Which strain along [010] under uniaxial stress gives BaHf2O5 (C2/m) a mean nearest-neighbour distance of 2.1054 Å, within 0.0005 Å? Runs with MACE-MPA-0 in MACE 0.3.16 settle it. Runs are possible only at the following settings: 0, +0.75, +1.5 and +2.25 %.

At 0 % the result is 2.0986 Å. +1.5 % comes next, because stretching a crystal usually moves its atoms apart and the value so far is too low. It gives 2.1051 Å. This is within the tolerance of the target, so the search ends.